**Finding the pressure at which TaNbO5 (Pm) reaches a target minimum direct gap**

The question here is the pressure at which the minimum direct gap of TaNbO5 (Pm) comes to 3.641 eV, within 0.009 eV. It is answered by calculations with LAK in VASP. All structures used here had first been relaxed with LDA. Calculations can be done at 0, 4, 8 and 12 GPa and at no other setting.

Starting at 4 GPa, the result is 3.384 eV. With the value too low and the direction unknown after one run, the next run is at 8 GPa. It yields 3.642 eV. With this value the target of 3.641 eV is met, and no further run is needed. By interpolation between the runs, exactly 3.641 eV corresponds to about 7.98 GPa.